# Finding a suitable elastic constant C13 among crystals that contain sulfur

Using rev-vdW-DF2 in VASP, we calculate the elastic constant C13 of 10 crystals that contain sulfur one at a time until one reaches 8 GPa, within 1 GPa. For each candidate, the table below lists the formation energy obtained in earlier calculations.

```
candidate            formation energy (eV/atom)
HfS2 (CdI2 type)                         −1.730
HfSnSe2S2 (P-3m1)                        −0.930
TiSeS (P3m1)                             −1.319
WMo3S8 (P-6m2)                           −1.022
Hf2Se3S (P3m1)                           −1.442
WS2 (P6_3/mmc)                           −0.969
Mg2Ga2Te2S3 (P-3m1)                      −0.948
Fe2SeS (P4mm)                            −0.457
NbWSe2S2 (P3m1)                          −0.885
ZrHfS4 (P3m1)                            −1.715
```

Earlier results give a useful pointer here: among crystals that contain sulfur, those with a higher formation energy tend, in most cases, to have a higher elastic constant C13 as well.

The first candidate is Mg2Ga2Te2S3, and its elastic constant C13 comes out as 13 GPa. This is too high, so a crystal with a lower formation energy is chosen next: ZrHfS4, with a formation energy of −1.715 eV/atom. It gives 10 GPa. Being above the target, this result leads us to HfS2, which has a lower formation energy of −1.730 eV/atom. The calculation returns 9 GPa. The search thus ends with this crystal, which matches the target of 8 GPa within the tolerance. In total it took three runs.